Here the thickness of a film with (11-20) faces serves as the setting to be tuned. The goal is a mean nearest-neighbour distance of 2.481 Å for TaP (WC type), within 0.002 Å, as calculated with PBEsol in Quantum ESPRESSO. Each calculation must use one of the settings 6.6, 9.9, 13.1 and 16.4 Å. Settings outside this list are not available.

The first run, at 13.1 Å, gives 2.489 Å.

The value exceeds the target. A second setting, 6.6 Å, is tried to see how the result responds. It gives 2.458 Å.

The target lies between the results at 6.6 Å and 13.1 Å. The next run is therefore at 9.9 Å, between the two. It gives 2.480 Å.

The target was 2.481 Å, and this result lies within the tolerance. The search therefore ends.